For Sr2ScS3F (I4mm), the pressure is varied until the mean nearest-neighbour distance comes to 2.451 Å within 0.002 Å. Runs use VASP 6.6.1 with PBE. The available settings are 0, 1.5, 3 and 4.5 GPa. Runs at other settings are not possible.

Starting at 3 GPa, the result is 2.418 Å. The value is too low, and pressure usually brings the atoms closer together. The next setting is therefore 1.5 GPa, with a result of 2.434 Å. The last two runs give a linear estimate of about -0.1 GPa, so the next run is at 0 GPa, the nearest available setting. It gives 2.452 Å. With this result inside the tolerance, the search for 2.451 Å is complete.